Which of 8 crystals of space group I4/mmm has a Fermi velocity of 8.1 ×10⁵ m/s within 0.2 ×10⁵ m/s? Fermi velocity is calculated one candidate at a time with SCAN in GPAW 26.7.0. Geometries come from a relaxation with PBE.

The candidates with their known mean atomic mass:

| candidate | mean atomic mass (u) |
|---|---|
| TiW2 | 139 |
| NbGe2 | 79 |
| TaW2 | 183 |
| TiGa3 | 64 |
| W2Ge | 147 |
| NbW2 | 154 |
| Cr2Al | 44 |
| TiGe2 | 64 |

Among crystals of space group I4/mmm, those with a higher mean atomic mass have mostly had a higher Fermi velocity in earlier results, which guides the search.

1. NbGe2 first. Its Fermi velocity comes out as 7.5 ×10⁵ m/s.
2. Below the target, so a higher mean atomic mass is tried next. W2Ge, at 147 u, gives 4.6 ×10⁵ m/s.
3. Against the rule of thumb, the result for W2Ge moved away from the target. Mean atomic mass alone does not decide it. Search continues. Since the result falls short, the next pick has a higher mean atomic mass: TaW2 at 183 u, yielding 8.2 ×10⁵ m/s.

Close enough to 8.1 ×10⁵ m/s, so this is the crystal sought.